We now ask at which biaxial strain in the (10-10) plane the minimum direct gap of CsAu3Se2 (P-3m1) reaches 2.354 eV, to within 0.020 eV, and we answer this with calculations using HSE06@PBE in GPAW 26.7.0. The starting point for these calculations was a set of structures already relaxed with PBEsol. Here the choice is limited: a run can be performed at -2.25, -1.5, -0.75 and 0 %, and at no other setting.

Starting at −2.25 %, we obtain 2.173 eV. A value that is too low at an end of the range tells us which way to go, since settings exist on one side only. The next step is −0.75 %, and this run gives 2.423 eV. If we draw a straight line through the last two results, it meets the target at roughly −1.16 %. We therefore run at −1.5 %, the closest setting available, and obtain 2.300 eV. The search ends without a setting that hits the target. The results for the neighbouring settings −1.5 % and −0.75 % bracket 2.354 eV, but neither lies within the tolerance. Interpolating linearly between them, the target would be reached at about −1.17 %, while the closest actual result is that of −1.5 %, 2.300 eV.